**Finding the biaxial strain in the (100) plane that gives B3P2N (Imm2) a chosen density**

This page records a search for the biaxial strain in the (100) plane at which the density of B3P2N (Imm2) comes to 3.04 g/cm³, with a tolerance of 0.01 g/cm³. All runs use PBEsol in VASP. We can run calculations at 0, +1, +2 and +3 % and at no other settings.

A first calculation at +1 % yields 3.10 g/cm³.

The current value is too high. It is known that stretching a crystal usually lowers its density, so +2 % is the sensible next step. The run at +2 % gives 3.04 g/cm³. This meets the target of 3.04 g/cm³ within the tolerance, so no further runs are needed.